Selecting among crystals that contain scandium by volume per atom

The search looks among 15 crystals that contain scandium for one with a volume per atom of 25.202 Å³, within 0.800 Å³. Candidates are calculated one by one with PBE in GPAW. The table lists the known mean atomic mass of every candidate.

```
candidate     structure  mean atomic mass (u)
ScAlSb2            P3m1                    79
ScHf2V             Pmm2                   113
ScInN2           P4/mmm                    47
NaSc2NbO6          P4mm                    30
Y2ScAlN4         I4/mmm                    38
Sc2AlAs3          P-6m2                    57
YScInN3            I4mm                    48
ScGeSnSb3Te8         Pm                   116
Sc2GeTe2S2         Imm2                    69
NaScO2             R-3m                    25
BaScSiH           P-6m2                    53
RbScH4            I-4m2                    22
ScNbO4             Cmmm                    34
ScIn3Fe2S8         R-3m                    54
ScVAl2Sb2          F222                    66
```

For crystals that contain scandium, earlier results link the mean atomic mass to the volume per atom: where the mean atomic mass is higher, the volume per atom is mostly larger. The choice of candidates follows this.

First, Sc2AlAs3 is calculated: 20.441 Å³. The result falls short of the target. ScAlSb2, whose mean atomic mass is higher at 79 u, follows and gives 33.167 Å³. A linear estimate from the last two results gives a mean atomic mass of about 65 u. Of the remaining candidates, ScVAl2Sb2 (66 u) is closest. It yields 19.259 Å³. By a straight line through the two latest results, the target lies near a mean atomic mass of 72 u. The nearest remaining candidate is Sc2GeTe2S2, with 69 u, which gives 25.200 Å³. This is the crystal sought. The search took four runs.